The bulk modulus of 17 crystals that contain rhenium is calculated one by one with PBEsol in VASP until one comes to 234.63 GPa within 10.00 GPa.

Known formation energy of the candidates, from earlier calculations:

| candidate | structure | formation energy (eV/atom) |
|---|---|---|
| ReSi | P2_13 | -0.35 |
| OsRe7 | P-6m2 | -0.03 |
| AlFeRe2 | Pmmm | 0.04 |
| NaReO4 | I4_1/a | -1.78 |
| Re3W | P4/mmm | 0.22 |
| Re2W3 | R-3m | 0.08 |
| TaRe2 | I4/mmm | -0.09 |
| Ni4Re | I4/m | -0.08 |
| LuAlNiRe | F-43m | -0.05 |
| GaCo2Re | Heusler | 0.07 |
| Ti4Fe3Re | Im-3m | -0.43 |
| Ta2Re3 | R-3m | -0.17 |
| NiPt2Re | P4/mmm | 0.11 |
| V2ReW | Heusler | -0.25 |
| Ti4FeRe3 | Im-3m | -0.40 |
| Os7Re | P-6m2 | -0.05 |
| ReMoO6 | P4mm | -1.83 |

The candidates are crystals that contain rhenium. Earlier results for crystals that contain rhenium indicate that a higher formation energy mostly comes with a higher bulk modulus, and this guides which candidate is tried.

1. Starting with NiPt2Re, the calculated bulk modulus is 308.02 GPa.
2. The next candidate, ReSi, has a lower formation energy of -0.35 eV/atom and gives 273.95 GPa.
3. Too high: the search moves to a lower formation energy, choosing Ti4Fe3Re (-0.43 eV/atom). The result is 216.22 GPa.
4. The result falls short of the target. Next is Ti4FeRe3, whose formation energy is higher at -0.40 eV/atom, and it gives 236.42 GPa.

The search stops here, since this crystal meets the target. Total: four runs.